The task for La2Hg3Pt3 (Amm2) is to find the biaxial strain in the (001) plane that brings its volume per atom to 21.810 Å³, within 0.020 Å³, using PET-OMAD-S calculations in UPET. Of all possible settings, only -2.4, -1.6, -0.8 and 0 % can be used in a run.

A first run is made at 0 % and gives 22.069 Å³. With the value too high and the fact that stretching a crystal usually gives it more volume, −1.6 % is the next setting to run. It yields 21.886 Å³. Fitting a straight line to the last pair of runs points to about −2.26 %. At −2.4 %, the nearest setting on offer, the result is 21.766 Å³. Between the neighbouring settings −2.4 % and −1.6 % the result passes 21.810 Å³, but neither run lands within tolerance. Best available is −2.4 % (21.766 Å³). Interpolating linearly gives about −2.11 %.